Among 9 crystals of three elements, we look for one whose minimum direct gap lies within 0.070 eV of 0.638 eV. The calculations use the unnamed code at the r2SCAN level, one candidate at a time. Each candidate's mean nearest-neighbour distance has already been calculated. The values are summarised in the table below.

| candidate | structure | mean nearest-neighbour distance (Å) |
|---|---|---|
| NaSnP | P6_3mc | 2.72 |
| Sr3BiAs | Pm-3m | 3.17 |
| TiAl2Ru | F-43m | 2.65 |
| MoSiSn | P3_212 | 2.73 |
| AgNbO3 | C2/m | 1.99 |
| YAl3N4 | Cmmm | 2.08 |
| Rb2PdC2 | P-3m1 | 2.17 |
| Ca3GeS | Imma | 2.77 |
| MgCdO2 | R-3m | 2.19 |

In earlier results for crystals of three elements, crystals whose mean nearest-neighbour distance is larger mostly have a minimum direct gap that is smaller. This trend steers the search.

The search starts with AgNbO3. Its minimum direct gap comes out at 1.823 eV.

Since the value is too high, TiAl2Ru is tried next because of its larger mean nearest-neighbour distance of 2.65 Å. Its result is 0.625 eV.

This is the crystal the search was looking for, so it ends here.